Finding the biaxial strain in the (100) plane that gives KNbO3 (Amm2) the wanted mean nearest-neighbour distance

At what biaxial strain in the (100) plane does the mean nearest-neighbour distance of KNbO3 (Amm2) come to 2.083 Å, within 0.001 Å? This is settled by calculations with Quantum ESPRESSO using PBEsol. It should be kept in mind that the available settings are limited to -2.25, -1.5, -0.75 and 0 %.

The search begins at 0 %, where the result is 2.077 Å. A value that is too low at the very end of the range leaves only the settings on one side to be tried, and the search accordingly moved to -0.75 %, where the result was 2.083 Å. The result is therefore close enough to the target, and the search concluded after two runs.